Finding the biaxial strain in the (0001) plane that gives TiTaAl2 (P3m1) a wanted in-plane stress

We want the in-plane stress of TiTaAl2 (P3m1) to come to 1.2 GPa, within 0.3 GPa, by changing the biaxial strain in the (0001) plane. Calculations with SevenNet-l3i5 in SevenNet 0.13.0 show when it does. Keep in mind that runs can be done at -2.4, -1.2, +1.2 and +2.4 % and nowhere in between.

We start at -2.4 % and get -2.9 GPa. The value is too low. Since more stretching needs more tensile stress, the next setting to try is -1.2 %, which gives -1.3 GPa. A linear estimate from the last two runs points to about +0.7 %, so we run at +1.2 %, the closest setting, and get 1.2 GPa. The result is within the tolerance, so no more runs are needed. The search took three runs.